A density of 9.031 g/cm³, within 0.300 g/cm³, is sought among 13 crystals that contain aluminium. Candidates are calculated one after another with HSE06 in the unnamed code.

The mean atomic mass of each candidate is already known. It is listed below.

| candidate | mean atomic mass (u) |
|---|---|
| Al4AgAu2Pt (P2_1) | 100.60 |
| AlGa3Bi3N (Pmm2) | 109.64 |
| Al5In3Sb4As4 (Cm) | 79.13 |
| AlGa2Co2 (P-3m1) | 56.86 |
| AlAu (P2_1/m) | 111.98 |
| Al6SbAs4P (P3m1) | 51.19 |
| AlIn3Sb4 (P3m1) | 107.31 |
| AlCu5Hg2 (Fmmm) | 93.24 |
| Sc2AlN3 (C2/c) | 26.49 |
| AlInSe2 (Pmmn) | 74.94 |
| Al5CoPd3 (Imm2) | 57.01 |
| AlGaAu2O4 (R-3m) | 69.33 |
| Al5W (P6_322) | 53.12 |

In crystals that contain aluminium, the mean atomic mass and the density mostly rise together, as earlier results show. Those with a higher mean atomic mass thus tend to have a higher density. This guided the search. The search starts with Al6SbAs4P. The result is 3.617 g/cm³. This is too low. A crystal with a higher mean atomic mass is next. This is AlGa3Bi3N, with a mean atomic mass of 109.64 u. It gives 7.239 g/cm³. This falls short of the target. AlAu is chosen next, since its mean atomic mass of 111.98 u is higher. The result is 10.915 g/cm³. Of the values computed in three runs, the one for AlGa3Bi3N (7.239 g/cm³) came closest. By those results and the search rule, the wanted crystal should have a mean atomic mass between 109.64 u and 111.98 u. No untried candidate falls there, so the search ends without a result.